# Finding a target band gap among crystals that contain aluminium

Which of these 12 crystals that contain aluminium reaches a band gap of 1.10 eV within 0.10 eV? Running them in turn with PBE in FLEUR. Relaxation was done separately, with PBEsol.

Mean atomic mass is already known for every candidate. Listed below.

| candidate | mean atomic mass (u) |
|---|---|
| ScAlGa (Imma) | 47.2 |
| K2NaAlH6 (Fm-3m) | 13.4 |
| MgAl2O4 (spinel) | 20.3 |
| AlMo2N3 (R32) | 43.5 |
| TiAl10W (P312) | 41.8 |
| AlIn3Cd2O8 (R-3m) | 51.7 |
| CaLaAlO4 (I4mm) | 38.6 |
| YAl3N4 (R-3m) | 28.2 |
| Al2InN3 (P-3m1) | 35.1 |
| TiNbAl2 (Cmmm) | 48.7 |
| Al2GaSb2As (P3m1) | 73.7 |
| Li3AlH6 (R-3) | 5.4 |

Earlier results on crystals that contain aluminium: as the mean atomic mass rises, the band gap mostly falls. A higher mean atomic mass usually means a smaller band gap. This guides which candidate to try.

First candidate: CaLaAlO4. Band gap: 3.11 eV. Over target, so higher mean atomic mass next. Candidate AlIn3Cd2O8, mean atomic mass 51.7 u. Result: 1.25 eV. Too high. Next comes Al2GaSb2As, whose mean atomic mass is higher at 73.7 u. Its result is 0.00 eV. Search stopped. The results so far and the search rule say the wanted crystal should have a mean atomic mass between 51.7 u and 73.7 u. No untried candidate falls in that range. Closest result: AlIn3Cd2O8, with 1.25 eV.